CaS (rock salt): finding the pressure that gives the wanted band gap

At what pressure does the band gap of CaS (rock salt) reach 3.393 eV, within 0.008 eV? We answer this with HSE06@PBE calculations in GPAW 26.7.0. Before these calculations, the structures had been relaxed with PBEsol. Pick from 0, 1, 2 and 3 GPa. Those are the only settings we can run.

The first try is at 1 GPa, and it gives 3.458 eV. This is above the target. One point alone shows no direction, so we add a run at 0 GPa. It gives 3.501 eV. This step took us further from the target. The next setting is 2 GPa, on the other side. There we get 3.416 eV. Draw a straight line through the last two results. It hits the target near 2.5 GPa. We run at 3 GPa, the closest setting we have, and get 3.375 eV. The settings 2 GPa and 3 GPa are neighbours, and the target of 3.393 eV lies between their results. Neither result is within the tolerance, though. The closest is 3 GPa, with 3.375 eV. A straight line between the two results reaches the target at about 2.6 GPa.